The thickness of a film with (110) faces at which ZnTe (zinc blende) attains a prescribed minimum direct gap

The question considered here is which thickness of a film with (110) faces brings the minimum direct gap of ZnTe (zinc blende) to 1.744 eV, to within 0.010 eV. It is answered by calculations in GPAW with PBE+D3(BJ). The crystal structures used in these calculations had previously been relaxed with PBE. Runs were possible at 4.4, 6.6, 8.7 and 10.9 Å only, and the discussion below is confined to these settings.

The first calculation, at 6.6 Å, gives 1.779 eV.

The value lies above the target. To establish the direction of the dependence, the calculation is repeated at 4.4 Å, where the result is 2.346 eV.

The previous step took the value further from the target. Reversing direction, a run at 8.7 Å yields 1.747 eV.

With this result, the target of 1.744 eV is met within the tolerance, and the search concludes after three runs.